At which pressure does the Fermi velocity of ScSb (rock salt) come to 6.80 ×10⁵ m/s, within 0.03 ×10⁵ m/s? I tried to answer this with PBE+SOC calculations in FLEUR MaX-R8.1. The geometries were relaxed beforehand, using PBEsol. Only the following settings could be computed: 0, 1.5, 3 and 6 GPa.

The first calculation, at 6 GPa, comes out at 7.28 ×10⁵ m/s. At the edge of the available range, the first setting gives a value above the target. The search is thus restricted to one side. Setting 3 GPa is tried next and yields 7.05 ×10⁵ m/s.

By a straight line through the last two points, the target should lie around -0.3 GPa. At 0 GPa, the nearest setting, the result is 6.78 ×10⁵ m/s. Since this is within the tolerance, there was no need for another run.